Out of 12 crystals that contain chlorine, one with a density of 2.345 g/cm³ is sought, within 0.100 g/cm³. Each candidate is calculated in turn with PBE in VASP. For each candidate, the mean atomic mass is already available:

```
candidate,structure,mean atomic mass (u)
AgCl,Cmcm,72
TiCl2F,P4/mmm,34
Na2Cl3,P4/mmm,30
Al2Cl2F,R-3m,29
Be2Cl3,P-3m1,25
Li2Cl3,P-3m1,24
Si4Cl,Pm-3m,30
VAgCl3,P6_3/mmc,53
Hf3B2Cl4,Immm,78
SiCl3,P6_3/m,34
Li3ScCl3,P6_3mc,25
ZnSiCl,P4/nmm,43
```

Previous results for crystals that contain chlorine suggest a link: a higher mean atomic mass mostly comes with a higher density. The choice of candidates follows this. The search starts with Li2Cl3, which gives 2.009 g/cm³. The value lies below the target, so the next candidate needs a higher mean atomic mass. Al2Cl2F, with 29 u, gives 2.463 g/cm³. That is too high, so the next candidate has a lower mean atomic mass: Be2Cl3, with 25 u. It gives 2.390 g/cm³. That matches the target of 2.345 g/cm³, so this is the crystal sought. The search stops here.